**Tuning the mean nearest-neighbour distance of HfCl3 (P6_3/mcm) by pressure**

This memo records a search for the pressure at which HfCl3 (P6_3/mcm) reaches a mean nearest-neighbour distance of 2.4982 Å, give or take 0.0006 Å. All runs use r2SCAN+D3(BJ) in VASP. I can run the calculation at 0, 0.5, 1, 1.5 and 2 GPa and at no other setting.

The first run, at 0 GPa, gives 2.5103 Å. The value so far is too high. Since pressure usually brings the atoms closer together, I moved to 1 GPa, which gave 2.5037 Å. A straight line through the last two runs reaches the target at about 1.83 GPa. The nearest available setting is 2 GPa, which gives 2.4979 Å. This value is acceptable, and I stopped the search.